Using HSE06 in the unnamed plane-wave code, we look for the thickness of a film with (100) faces at which CdHgS2 (Pna2_1) has an electron affinity of 3.80 eV, give or take 0.04 eV. The settings we can compute are limited to 3.6, 7.2, 10.8 and 14.3 Å.

The starting point is 14.3 Å, with a result of 4.60 eV. A first run at the outermost setting gave a value that was too high. The only way to go from there is toward the other end, so we tried 7.2 Å next and got 4.28 eV. That moved in the right direction, though not far enough. The next run is at 3.6 Å, further on, and gives 3.78 eV. That is within the tolerance, so the search stops here.